**Exercise: a search through crystals of space group R-3m for a chosen elastic constant C33**

The task is to find, among 10 crystals of space group R-3m, a crystal whose elastic constant C33 is 56.6 GPa within 7.0 GPa. We use PET-OMat-S in UPET 0.3.1 and calculate one candidate after the other. From earlier calculations we already know the volume per atom of every candidate. Here they are:

```
candidate    volume per atom (Å³)
Ni4CuAuSn2                  14.08
Cs2ZrFe3F12                 18.46
AgMo                        16.53
Co2Ni2Pd                    11.89
Zr5Si2C3                    15.65
GdMg2Pt9                    17.98
AlGaPt                      17.76
MgFeO2                      10.12
FePd                        13.88
Mn3Co4                      10.30
```

Earlier results for crystals of space group R-3m show that those with a larger volume per atom mostly have a lower elastic constant C33. We use this to guide the choice. First we calculate MgFeO2 and obtain 277.5 GPa. The result is above the target. We therefore pick a crystal with a larger volume per atom, AgMo (16.53 Å³), and get 242.4 GPa. The value is too high, so we choose Cs2ZrFe3F12, which has a larger volume per atom of 18.46 Å³. The calculation gives 55.9 GPa. Cs2ZrFe3F12 meets the target with 55.9 GPa, after three runs.